# Share of Pb replaced by Sn as a control on the transverse speed of sound of PbSe (rock salt)

This search looks for the share of Pb replaced by Sn that brings the transverse speed of sound of PbSe (rock salt) to 1.83 km/s within 0.02 km/s. All runs use PET-MAD-S 1.6 in UPET 0.3.1. The available settings were limited to 0, 25, 50, 75 and 100 %.

A first run is made at 25 % and gives 1.74 km/s. A second run at 50 % is needed, because the value is too low and one point alone does not show the direction. It gives 1.84 km/s. That result lies close enough to 1.83 km/s, so no further run is needed. Interpolation between the runs puts the setting for exactly 1.83 km/s at about 47.5 %.